# Selecting from crystals of space group P4/m that contain carbon by lattice parameter a

This search covers 9 crystals of space group P4/m that contain carbon, and the aim is a lattice parameter a of 5.28 Å within 0.01 Å. Candidates are calculated one by one with PBEsol in VASP.

The following table gives the mean atomic mass of each candidate, which is already known.

\begin{tabular}{lr}
\hline
candidate & mean atomic mass (u) \\
\hline
SrHfB4C4 & 36 \\
SrTiB4C4 & 23 \\
SrScB4C4 & 22 \\
LaYB4C4 & 32 \\
CaTiB4C4 & 18 \\
LaNdB4C4 & 37 \\
CaMnB4C4 & 19 \\
CaTaB4C4 & 31 \\
LaLuB4C4 & 41 \\
\hline
\end{tabular}

In earlier results for crystals of space group P4/m that contain carbon, the lattice parameter a is mostly larger where the mean atomic mass is higher. This is used to choose the next candidate. The search opens with SrHfB4C4, which gives 5.34 Å. With the result too high, CaMnB4C4 is chosen for its lower mean atomic mass of 19 u. It yields 5.30 Å. Too high. Next comes CaTiB4C4, whose mean atomic mass is lower, at 18 u, and its result is 5.28 Å. This crystal is the one the search was looking for, found after three runs.